Target band gap search across crystals of space group I-42m

Goal: find which of 10 crystals of space group I-42m has a band gap of 1.15 eV, within 0.05 eV. We calculate the band gap one candidate at a time with SCAN+rVV10 in VASP. We take structures that were relaxed beforehand with r2SCAN, not with the method of these calculations.

The table below gives the mean atomic mass, known in advance, for each candidate.

```
candidate   mean atomic mass (u)
CdAg2SiS4                   60.6
ZnCu2PbSe4                  89.4
VAu3O4                      88.2
Li3VO4                      17.0
Cu2ZnSnSe4                  78.4
CdAg2SnSe4                  95.3
VCu3O4                      38.2
TiZnCu2Se4                  69.5
ZnCu2GeTe4                  96.9
ZrZnCu2Se4                  74.9
```

Among crystals of space group I-42m, a higher mean atomic mass mostly goes with a smaller band gap, according to earlier results. The search uses this to pick candidates.

The calculation for Cu2ZnSnSe4, our first pick, gives 0.00 eV. We need a higher value and turn to CdAg2SiS4, with a lower mean atomic mass of 60.6 u. It returns 1.31 eV. The linear estimate from the last two results points to a mean atomic mass near 62.8 u. The closest remaining candidate is TiZnCu2Se4, at 69.5 u. Result: 0.59 eV. The search ends with no match after three runs. Judging by the results and the guiding rule, the wanted mean atomic mass lies between 60.6 u and 69.5 u, but the untried candidates offer nothing there. The best result remains 1.31 eV for CdAg2SiS4.